Tuning the effective hole mass of WMo3S8 (Imm2) by biaxial strain in the (010) plane

This experiment determines, with LDA in SIESTA, the biaxial strain in the (010) plane at which WMo3S8 (Imm2) has an effective hole mass within 0.01 mₑ of 0.65 mₑ. No relaxation was performed at this stage. The structures had already been relaxed with PBE+D3(BJ). Only the settings -1.2, 0, +1.2 and +2.4 % are available for the calculations.

The first run is made at 0 % and gives 0.67 mₑ. The result lies above the target. A single run cannot indicate the direction of change, so a second is made at −1.2 %, returning 0.73 mₑ. Since the last step increased the distance to the target, the search turns to the other side, at +1.2 %, where the result is 0.62 mₑ. No setting meets the tolerance. The target of 0.65 mₑ lies between the results for the neighbouring settings 0 % and +1.2 %, but neither result is close enough. The nearer is 0 %, with 0.67 mₑ. A straight line between the two results reaches the target at about +0.5 %.

Each of the runs described is set out in the table that follows, in the order performed.

| strain (%) | hole mass (mₑ) |
|---|---|
| 0 | 0.67 |
| −1.2 | 0.73 |
| 1.2 | 0.62 |